The aim here is to find the biaxial strain in the plane normal to [111] at which ZnAu (CsCl type) has a pressure of -1.8 GPa, to within 0.2 GPa, using PBEsol in the unnamed code. Runs are only possible at the following settings: -2.5, -2.08, -1.67, -1.25, -0.83, -0.42, +0.42, +0.83, +1.25, +1.67 and +2.5 %.

A first calculation at -0.42 % yields 0.6 GPa. So far the value is too high. Since stretching a crystal lowers the pressure in it, the next run moves to the side that this points to, with +1.67 %, and gives -2.4 GPa. From a linear estimate based on the last two runs, the target lies at about +1.25 %. Running at +1.25 %, the nearest available setting, yields -1.8 GPa. With the result inside the tolerance around the target of -1.8 GPa, the search is complete.